## Dependence of the band gap of Cs2HgCl4 (P2_1) on biaxial strain in the (010) plane

The task is to locate the biaxial strain in the (010) plane for which the band gap of Cs2HgCl4 (P2_1) equals 2.965 eV, with a tolerance of 0.006 eV. All runs use PBEsol in VASP 6.6.1. Calculations are available only at -1.6, -0.8, 0, +0.8 and +1.6 %, so the question can be answered only for these settings.

Starting at +1.6 %, the calculation returns 2.877 eV.

Because the opening run at the extreme end of the range already produced a value below the target, the search could move in one direction only. At +0.8 % the result was 2.906 eV.

Drawing a straight line through the two most recent results puts the target near −0.83 %. The closest setting that can be used, −0.8 %, yields 2.963 eV.

This lies within the tolerance, and the search ends.